This memo reports a search for the thickness of a hydrogen-capped film with (10-10) faces at which SiGe (R-3m) has an electron affinity of 3.268 eV, to within 0.020 eV. All runs use r2SCAN in the unnamed code. Structures used here had been relaxed beforehand with PBE. Only the following settings can be checked: 3.4, 4.6, 5.7 and 6.9 Å.

Run 1 was made at 3.4 Å and gave 2.883 eV.

Too low at the extreme setting means every candidate left lies on one side of it. The next run uses 4.6 Å and returns 3.006 eV.

The trend is right but the step was too small, so 6.9 Å was tried next, giving 3.342 eV.

Between 4.6 Å and 6.9 Å the target is crossed. A run at 5.7 Å gives 3.271 eV.

With 3.271 eV at 5.7 Å, the target is reached in four runs.